The question is which of 14 crystals that contain strontium reaches a minimum direct gap of 1.84 eV within 0.10 eV. Each candidate gets its own PBEsol calculation in the unnamed plane-wave code.

Earlier calculations give the following formation energy for the candidates:

| candidate | structure | formation energy (eV/atom) |
|---|---|---|
| SrTiO3 | P2_1/m | -3.184 |
| SrCaHfTiO6 | Pmm2 | -3.276 |
| BaSrZrHfO6 | P4_2/mmc | -3.375 |
| SrZnSn2O6 | R3 | -1.913 |
| SrAgAs | P4_2/mmc | -0.520 |
| Sr3TaIn3Si2O14 | P321 | -2.578 |
| SrCu2O2 | I4_1/amd | -1.401 |
| SrTiO3 | I4/mcm | -3.259 |
| Sr2MgB2Se6 | C2/m | -0.932 |
| Ba3SrZr2Sn2O12 | I4mm | -2.842 |
| Ba2SrCaLi4Bi4 | C2/m | -0.869 |
| SrHfGa2O6 | Imm2 | -2.532 |
| SrSc2TiO6 | P4/mmm | -2.607 |
| SrCaPt3O8 | R3m | -1.425 |

Among crystals that contain strontium, a higher formation energy has mostly gone with a smaller minimum direct gap in earlier results, so I let that guide which candidate to try.

The first run, on SrAgAs, gives 0.65 eV. That is too low, so I take a crystal with a lower formation energy: SrCaPt3O8, with -1.425 eV/atom. It gives 0.94 eV. Too low, so I move to a lower formation energy and pick SrHfGa2O6 (-2.532 eV/atom). The result is 3.09 eV. Going by a straight line through the last two results, the target lies near a formation energy of -1.888 eV/atom. The closest remaining candidate is SrZnSn2O6, at -1.913 eV/atom, which gives 1.86 eV. I stop at SrZnSn2O6, which gives 1.86 eV, close enough to 1.84 eV. I needed four runs.